Among 15 films that contain magnesium, one with a surface energy of 1.210 J/m², within 0.070 J/m², is to be found. Candidates are calculated one by one with PBEsol in Quantum ESPRESSO 7.5.

Earlier calculations give the mean nearest-neighbour distance of each candidate, listed in the table below.

```
candidate,crystal structure,film,mean nearest-neighbour distance (Å)
Li5Mg(11-20),P-6m2,4.6 Å,2.964
Mg2CdAu(110),Heusler,9.4 Å,2.822
Mg2MnB6(001),C2/m,12.3 Å,1.900
MgSe(110),zinc blende,4.2 Å,2.497
CaMgO2(10-10),R-3m,3.7 Å,2.067
Mg2ZnO3(10-10),P-3m1,10.4 Å,1.988
MgGaAu2(10-10),P6_3/mmc,7.6 Å,2.638
MgZnNF(11-20),P-6m2,5.3 Å,1.957
KMgNiIO6(11-20),P312,5.2 Å,1.953
Mg2SeS(11-20),R-3m,9.4 Å,2.546
La2MgTiO6(010),P2_1/c,8.4 Å,2.017
MgZnCdTe3(10-10),P6_3mc,7.7 Å,2.677
Mg3BN3(110),P4/mmm,8.7 Å,1.749
MgGeN2(010),Pna2_1,13.2 Å,1.888
Li2MgPb(0001),P6_3/mmc,8.6 Å,2.843
```

For films that contain magnesium, earlier results suggest that the surface energy tends to be lower when the mean nearest-neighbour distance is larger. We let this guide the search.

1. A calculation for MgSe(110) comes first and yields 0.436 J/m².
2. The value falls short, which points to a crystal with a smaller mean nearest-neighbour distance. For La2MgTiO6(010) (mean nearest-neighbour distance 2.017 Å) the calculation yields 1.173 J/m².

That matches the target of 1.210 J/m², and the search is complete.